We look for a lattice parameter a of 8.16 Å, within 0.03 Å, among 8 crystals with the spinel structure. Each candidate gets its own PBE+U calculation in VASP. For guidance, here is the known mean atomic mass of each candidate:

```json
[
  {"candidate": "MgCo2O4", "mean atomic mass (u)": 29.45},
  {"candidate": "Al2CoO4", "mean atomic mass (u)": 25.27},
  {"candidate": "EuY2O4", "mean atomic mass (u)": 56.25},
  {"candidate": "MnPt2O4", "mean atomic mass (u)": 72.73},
  {"candidate": "Cr2CuO4", "mean atomic mass (u)": 33.08},
  {"candidate": "CdAl2O4", "mean atomic mass (u)": 32.91},
  {"candidate": "Ni2CuO4", "mean atomic mass (u)": 34.99},
  {"candidate": "CdCo2O4", "mean atomic mass (u)": 42.04}
]
```

For crystals with the spinel structure, mean atomic mass and lattice parameter a mostly rise together in earlier results. A higher mean atomic mass thus points to a larger lattice parameter a. This rule is limited to crystals with the spinel structure. Ni2CuO4 is calculated first and gives 8.28 Å. Since the result is too high, the next choice is CdAl2O4, with a lower mean atomic mass of 32.91 u. The calculation gives 8.47 Å. CdAl2O4 does not follow the rule of thumb. Its result lies further from the target. The mean atomic mass is clearly not the only factor, and the search goes on. Since the result is too high, the next choice is Al2CoO4, with a lower mean atomic mass of 25.27 u. The calculation gives 8.18 Å. Its result meets the target of 8.16 Å. This crystal is the answer.